**Volume per atom among crystals of space group P6_3/mmc**

Among 9 crystals of space group P6_3/mmc, which one has a volume per atom of 20.68 Å³, within 0.30 Å³? Calculations with PBE in VASP 6.6.1 check one candidate at a time.

The candidates and their known mean atomic mass are listed here.

```
candidate	mean atomic mass (u)
Si3Ge2	46
MgO3	18
Si2P	29
BeH	5
IrRu4	119
GeSe3	77
Mo2Si5	47
Te3Se	115
GaAs3	74
```

Among crystals of space group P6_3/mmc, earlier results link mean atomic mass and volume per atom. A higher mean atomic mass mostly means a larger volume per atom. We pick candidates on that basis.

The first candidate is Si3Ge2. Its volume per atom comes out as 16.82 Å³.

That is too low. So a crystal with a higher mean atomic mass is next: GaAs3, with 74 u. It gives 20.78 Å³.

So this is the crystal we wanted. It meets 20.68 Å³.